This section finds the share of Cl replaced by F that gives Cs2InAgCl6 (Fm-3m) a formation energy of -2.34 eV/atom, within 0.03 eV/atom. All runs used r2SCAN as implemented in GPAW 26.7.0. Only 0, 33.3, 66.7, 83.3 and 100 % are available as settings for the runs.

The first run, at 83.3 %, gives -2.44 eV/atom. The value falls short of the target. A second run at 100 % gives -2.63 eV/atom. The step was in the wrong direction. A run at 33.3 %, on the other side, gives -1.97 eV/atom. A straight line through the last two runs reaches the target at about 71 %. The nearest available setting is 66.7 %, which gives -2.27 eV/atom. Neither 66.7 % nor 83.3 % gives a result within the tolerance, although the two settings are neighbours and the target of -2.34 eV/atom lies between their results. The best result is -2.27 eV/atom, for 66.7 %. A straight line through both results reaches the target at roughly 74 %.